At what share of Pb replaced by Ge does the formation energy of Pb4Te2SeS (Pmm2) reach −0.465 eV/atom, to within 0.020 eV/atom? In this example we answer that question with PBE calculations in GPAW. We are limited to a fixed set of settings here, namely 0, 25, 50, 75 and 100 %, so no other values can be chosen.

Starting at 25 %, we obtain −0.365 eV/atom. This is above the target. To see which way to move, we need a second run, so we try 75 % and get −0.209 eV/atom.

That step took us away from the target, so the next run is at 0 %, on the other side. This gives −0.452 eV/atom. That falls within the tolerance, and the search is complete.